At which strain along [0001] under uniaxial stress the uniaxial stress of W2MoO9 (P-3m1) comes to 1.03 GPa, within 0.20 GPa, is settled here by calculations with CHGNet 0.3.0 in the chgnet package. Within this work, runs are possible at -1.6, -0.8, +0.8 and +1.6 % and at no other settings.

A first run is made at -1.6 % and gives -2.08 GPa. It is known that more stretching needs more tensile stress. With the present value too low, the next run therefore uses +0.8 %, which yields 1.08 GPa. The tolerance is satisfied at this point, which concludes the search. An interpolation between the runs puts exactly 1.03 GPa at about +0.762 %.